### Finding a crystal with a given elastic constant C12 among crystals of space group I-42d

Using PET-MAD-S 1.6 in UPET 0.3.1, we look through 10 crystals of space group I-42d one by one for an elastic constant C12 of 33 GPa, within 3 GPa.

We already have the volumes per atom of all the candidates from earlier work:

```
candidate  volume per atom (Å³)
SiSnAs2                   24.44
AgPN2                     11.08
Hf2GeN4                   12.56
LiGaSe2                   23.41
BeGeAs2                   19.91
TlAgSe2                   29.05
InAgS2                    24.61
GaAgSe2                   24.87
ZnSnSb2                   31.42
SiSnC2                    12.96
```

Previous results for crystals of space group I-42d point to a trend: a larger volume per atom mostly comes with a lower elastic constant C12. The search follows this trend. We start with Hf2GeN4, which gives 148 GPa. This is above the target, so we move to a crystal with a larger volume per atom, namely ZnSnSb2 (31.42 Å³), which gives 33 GPa. This is the crystal we were looking for, so the search ends here.